### Selecting a crystal by band gap from films that contain zinc

Among 10 films that contain zinc, one with a band gap of 1.1 eV, within 0.1 eV, was sought by calculating candidates in sequence with SIESTA and PBEsol+D3(BJ). Earlier calculations give the mean nearest-neighbour distance for every candidate, as shown below.

| candidate | crystal structure | film | mean nearest-neighbour distance (Å) |
|---|---|---|---|
| ZnHgF4(100) | Cmmm | 3.5 Å | 2.108 |
| ZnSe(110) | zinc blende | 6.0 Å | 2.424 |
| ZnCdO2(100) | Pmn2_1 | 10.2 Å | 1.993 |
| Zn3Cd2S5(11-20) | R3m | 5.9 Å | 2.333 |
| MgZnO2(110) | P4/mmm | 8.5 Å | 2.102 |
| Mg4ZnO5(001) | Immm | 14.8 Å | 2.065 |
| ZnCdSe2(11-20) | R3m | 6.2 Å | 2.471 |
| Zn3SeS2(010) | Imm2 | 11.6 Å | 2.314 |
| Zn2AsBr(11-20) | R3m | 4.1 Å | 2.384 |
| CdZnS2(11-20) | P3m1 | 3.9 Å | 2.323 |

The choice was guided by earlier results for films that contain zinc, in which a larger mean nearest-neighbour distance mostly came with a larger band gap.

I began with ZnHgF4(100), which gave 0.9 eV. With the result too low, a larger mean nearest-neighbour distance was called for, and CdZnS2(11-20) (2.323 Å) came next, giving 3.0 eV. This is too high, so I turned to a crystal with a smaller mean nearest-neighbour distance: Zn3SeS2(010), whose mean nearest-neighbour distance is 2.314 Å. It gave 2.2 eV. The results and the search rule place the wanted crystal at a mean nearest-neighbour distance between 2.108 Å and 2.314 Å. Because no untried candidate lies in that range, the search ends here after three runs. Of the crystals computed, ZnHgF4(100) came nearest, at 0.9 eV.